Using LDA in VASP 6.6.1, the band gap is calculated for candidates from a set of 8 crystals that contain zirconium, one after another, until one reaches 3.64 eV within 0.10 eV. Structural relaxation was done separately, with PBE, before the properties were calculated. The mean atomic mass of each candidate is already known and is listed in the table below.

| candidate | structure | mean atomic mass (u) |
|---|---|---|
| Zr3Hf4Mn | Pmm2 | 130 |
| ZrSn3O8 | P2 | 48 |
| SrZrO3 | I4/mcm | 45 |
| SrCaZr2O6 | I-42m | 41 |
| BaZr2PbO6 | Amm2 | 62 |
| BaCaZr2O6 | P4/mmm | 46 |
| ZrHf2C3 | Cmcm | 81 |
| ZrTiSi2 | Pmc2_1 | 49 |

Earlier results for crystals that contain zirconium indicate that the mean atomic mass and the band gap mostly move in opposite directions. Candidates with a higher mean atomic mass are therefore expected to have a smaller band gap.

The search begins with ZrHf2C3, and the calculation gives 0.00 eV.

Since the result is below the target, a crystal with a lower mean atomic mass is chosen next. This is SrCaZr2O6, whose mean atomic mass is 41 u, and its result is 3.67 eV.

This is close enough to the target of 3.64 eV, and the search among the crystals ends here.